The question was at which pressure the lattice parameter a of Zr4Ru2N (Fd-3m) reached 11.966 Å, within 0.010 Å. I answered it with calculations using PBEsol in VASP 6.6.1. The calculations could only be run at 0, 4, 8 and 16 GPa.

At 0 GPa, the first result was 12.262 Å.

The result so far was too high, and pressure usually shortens the lattice parameters. That pointed to 4 GPa as the next setting, which gave 12.181 Å.

From a linear estimate based on the last two runs, the target lay at about 14.6 GPa. I used 16 GPa, the nearest setting available, and got 11.971 Å.

That matched the target of 11.966 Å within the tolerance, so I stopped.

For reference, these were all the runs, in the order they were done:

| pressure (GPa) | a (Å) |
|---|---|
| 0 | 12.262 |
| 4 | 12.181 |
| 16 | 11.971 |